At which biaxial strain in the (001) plane does the volume per atom of Sc3AlN4 (C2/m) reach 9.99 Å³, within 0.02 Å³? We answer this with LDA calculations in CP2K 2026.2. The settings available for the runs are -2.4, -1.6, -0.8 and 0 %, and no others.

We start at 0 % and get 10.23 Å³.

So far the result is too high. We know that stretching a crystal usually gives it more volume, so the next run uses -1.6 %. It gives 10.00 Å³.

The value lies within the tolerance of the target, so no further runs are needed.